**Which of the crystals of space group I-4 has the maximum zone-centre phonon frequency without LO shift we are after?**

We have 10 crystals of space group I-4 and want one whose maximum zone-centre phonon frequency without LO shift is 784.9 cm⁻¹, give or take 30.0 cm⁻¹. The maximum zone-centre phonon frequency without LO shift is calculated with CP2K 2026.2 at the PBE level, one crystal at a time.

Earlier calculations give the mean nearest-neighbour distance for every candidate, as shown here.

| candidate | mean nearest-neighbour distance (Å) |
|---|---|
| AsPS4 | 2.14 |
| GaInHgTe4 | 2.74 |
| KLaZrHfO6 | 2.19 |
| ZnHgSiTe4 | 2.63 |
| ZnHgSiSe4 | 2.40 |
| ZnHgSiS4 | 2.24 |
| YV2BiO8 | 1.86 |
| GaPO4 | 1.60 |
| ScPO4 | 1.62 |
| Al5As4P | 2.44 |

In earlier results for crystals of space group I-4, the mean nearest-neighbour distance and the maximum zone-centre phonon frequency without LO shift mostly move in opposite directions, with a larger mean nearest-neighbour distance going with a lower maximum zone-centre phonon frequency without LO shift. This tells us which candidate to pick.

The search starts with GaInHgTe4, for which we obtain 197.8 cm⁻¹.

Too low. Following the rule of thumb, we move to a smaller mean nearest-neighbour distance and try YV2BiO8 (1.86 Å), which gives 801.5 cm⁻¹.

That is close enough to the target of 784.9 cm⁻¹, so the search ends with this crystal.